# Screening crystals of space group Cm for a target Debye temperature

The question is which of 12 crystals of space group Cm has a Debye temperature of 360 K, within 9 K. The Debye temperature is calculated with GFN1-xTB in tblite 0.8.0, one candidate at a time.

Here are the candidates with their mean atomic mass, which is known beforehand.

```
candidate      mean atomic mass (u)
Ga5InP6                       54.11
Ga3In3AsP5                    65.29
In3AsP2                       80.22
Si10GeSn                      39.35
In5As4P                       90.48
Ga3InSbAs3                    83.81
Al3Ga2InAs3P3                 54.41
Al5As4P                       46.56
Al5BP6                        27.63
Si3Ge2SnC2                    46.53
Al4Ga3InAs2P6                 47.98
Ga6SbAsP4                     61.58
```

What helps in picking candidates is that, for crystals of space group Cm, earlier results mostly pair a higher mean atomic mass with a lower Debye temperature. Starting with In5As4P, the result is 186 K. To bring the value up, the next candidate needs a lower mean atomic mass. That is Al3Ga2InAs3P3, with 54.41 u, which gives 315 K. A linear estimate from the last two results suggests a mean atomic mass of about 41.83 u. Among those left, Si10GeSn is closest with 39.35 u. Its result is 450 K. The linear estimate through the last two runs is a mean atomic mass near 49.39 u. The best match left is Al4Ga3InAs2P6, with 47.98 u, giving 359 K. So this crystal is the one, found after four runs.